This entry records a search for the strain along a shortest lattice vector under uniaxial stress at which P (single layer) attains an ionisation energy of 5.20 eV to within 0.01 eV, using PBEsol in CP2K 2026.2. For this question the available runs cover -0.8, 0, +0.8 and +1.6 % only.

The search begins at 0 %, where the result is 5.26 eV. Since the result is too high and one run cannot indicate the direction, +1.6 % is tried next, with the result 5.20 eV. With this the result falls inside the tolerance, so no further runs are needed.